## Search for a target surface energy among films with (010) faces

I go through 9 films with (010) faces one by one, calculating the surface energy with PBE in GPAW, until one is within 0.050 J/m² of 1.846 J/m².

Earlier calculations give the following mean nearest-neighbour distance for the candidates:

```json
[
  {"candidate": "Pt4SiGe(010)", "crystal structure": "C2/m", "film": "6.0 Å", "mean nearest-neighbour distance (Å)": 2.439},
  {"candidate": "TiTa4WC6(010)", "crystal structure": "C2/m", "film": "4.7 Å", "mean nearest-neighbour distance (Å)": 2.164},
  {"candidate": "BaAl2Si2(010)", "crystal structure": "Pnma", "film": "8.5 Å", "mean nearest-neighbour distance (Å)": 2.636},
  {"candidate": "ZrHfO4(010)", "crystal structure": "Pc", "film": "5.3 Å", "mean nearest-neighbour distance (Å)": 2.002},
  {"candidate": "TaNbP4(010)", "crystal structure": "Cm", "film": "9.9 Å", "mean nearest-neighbour distance (Å)": 2.419},
  {"candidate": "AlGaInAs3(010)", "crystal structure": "Imm2", "film": "4.2 Å", "mean nearest-neighbour distance (Å)": 2.470},
  {"candidate": "AlGa2Sb2As(010)", "crystal structure": "Imm2", "film": "8.6 Å", "mean nearest-neighbour distance (Å)": 2.581},
  {"candidate": "Ga2In3As5(010)", "crystal structure": "Cm", "film": "6.4 Å", "mean nearest-neighbour distance (Å)": 2.561},
  {"candidate": "Al3Ag(010)", "crystal structure": "C2/m", "film": "8.9 Å", "mean nearest-neighbour distance (Å)": 2.745}
]
```

Earlier results for films with (010) faces show that those with a larger mean nearest-neighbour distance mostly have a lower surface energy. I use this to choose the next candidate.

Run 1 is TiTa4WC6(010), giving 3.465 J/m². The result is too high. Next is Ga2In3As5(010), with a mean nearest-neighbour distance of 2.561 Å, which is larger. It gives 0.510 J/m². A straight line through the last two results puts the target at a mean nearest-neighbour distance of about 2.382 Å. Of the candidates left, TaNbP4(010) is nearest (2.419 Å), and it gives 1.856 J/m². This is the crystal I was looking for, and the search ends after three runs.